Which of the single layers has the wanted ionisation energy

Let's find which of 16 single layers reaches an ionisation energy of 8.08 eV, within 0.10 eV. The ionisation energy of each candidate comes from HSE06 in VASP, one at a time. Just so it's clear, the relaxation of the structures was done earlier, with PBE. So before starting, here is the band gap of each candidate, as found in earlier calculations.

| candidate | band gap (eV) |
|---|---|
| FePTe3 | 1.2 |
| Zr2Hf2TeSe3S4 | 1.0 |
| Zr2TeSe3 | 0.9 |
| CdO | 1.1 |
| P2Te2S | 1.1 |
| SbN | 2.6 |
| Ga2In2Te2SeS | 2.0 |
| CdSnI4 | 2.7 |
| ZrTiPtS6 | 1.7 |
| In2TlI3 | 2.9 |
| PbBi2Te4 | 1.4 |
| MnBr2 | 4.2 |
| Bi2Sb2Te3SeS2 | 1.0 |
| LiScCl4 | 4.7 |
| MgCdBr4 | 4.6 |
| Y2Se2O | 0.8 |

The choice is guided by earlier results for single layers, in which a larger band gap mostly came with a higher ionisation energy.

Let's begin with CdO. Its ionisation energy is 4.93 eV. We're under the target, so the next candidate should have a larger band gap. MgCdBr4 has 4.6 eV, and it comes out at 8.07 eV. This is close enough to the target of 8.08 eV, so the search can stop with this crystal.